The question here is at which biaxial strain in the (001) plane the mean nearest-neighbour distance of SiGe2Sn (C2/m) reaches 2.471 Å, within 0.002 Å. We answer it with PET-OMat-S calculations in UPET. The available settings are limited to -2, -1, 0, +1 and +2 %.

The first run, at −1 %, gives 2.477 Å.

Our current value is too high, and stretching a crystal usually moves its atoms apart. The search therefore moves to −2 %, which gives 2.467 Å. The target of 2.471 Å sits between the results for −2 % and −1 %, two neighbouring settings, but neither comes within the tolerance. The search therefore ends with no setting found. The closer result belongs to −2 % at 2.467 Å, and a straight line between the two gives about −1.6 % as the point where the target would be met.